Calculations with r2SCAN in VASP were performed for one candidate at a time, to identify which of 9 crystals of three elements has a density of 1.7 g/cm³ within 0.3 g/cm³.

For all candidates, the mean atomic mass is already known and is given in the following table.

| candidate | mean atomic mass (u) |
|---|---|
| HfAlPd2 (Heusler) | 105 |
| Ca4H7F (P-43m) | 16 |
| CaZn2Sb2 (P-3m1) | 83 |
| Nb2MoSi6 (C222) | 50 |
| AgSbS2 (C2/c) | 73 |
| Zn6AsP3 (R-3m) | 56 |
| KInS2 (R-3m) | 55 |
| MgAs3P (Pc) | 56 |
| ScPt2Sn (Heusler) | 138 |

Earlier results for crystals of three elements show that those with a higher mean atomic mass mostly have a higher density. This trend guided the choice of candidates.

For Nb2MoSi6, the first candidate, the calculated density is 5.9 g/cm³. Too high. Moving to a lower mean atomic mass, the next candidate is Ca4H7F (16 u), which yields 1.9 g/cm³. This crystal is the one sought, and the search ends after two runs.